To find a mean nearest-neighbour distance of 1.6093 Å within 0.0200 Å among 12 crystals that contain aluminium, candidates are calculated one at a time with TM in VASP. The mean atomic mass of each candidate is already known:

<table>
<tr><th>candidate</th><th>mean atomic mass (u)</th></tr>
<tr><td>AlMo3 (Pm-3n)</td><td>78.7</td></tr>
<tr><td>ScAl2N3 (Immm)</td><td>23.5</td></tr>
<tr><td>TiAl (Pmma)</td><td>37.4</td></tr>
<tr><td>LiAlC (half-Heusler)</td><td>15.3</td></tr>
<tr><td>Ti4Al3 (P6/mmm)</td><td>38.9</td></tr>
<tr><td>Al2Cu (I4/mcm)</td><td>39.2</td></tr>
<tr><td>AlB2N3 (Imm2)</td><td>15.1</td></tr>
<tr><td>AlAs (P4_2/mnm)</td><td>51.0</td></tr>
<tr><td>Al3Mo4 (P6/mmm)</td><td>66.4</td></tr>
<tr><td>MnAl (CsCl type)</td><td>41.0</td></tr>
<tr><td>Al2AsP (R3m)</td><td>40.0</td></tr>
<tr><td>AlRu (CsCl type)</td><td>64.0</td></tr>
</table>

The choice uses the trend found earlier for crystals that contain aluminium: a higher mean atomic mass mostly comes with a larger mean nearest-neighbour distance.

We start with LiAlC, whose mean nearest-neighbour distance comes out as 2.1096 Å.

The value exceeds the target, so AlB2N3, with a lower mean atomic mass of 15.1 u, comes next and gives 1.6146 Å.

It is thus the crystal sought, identified after two runs.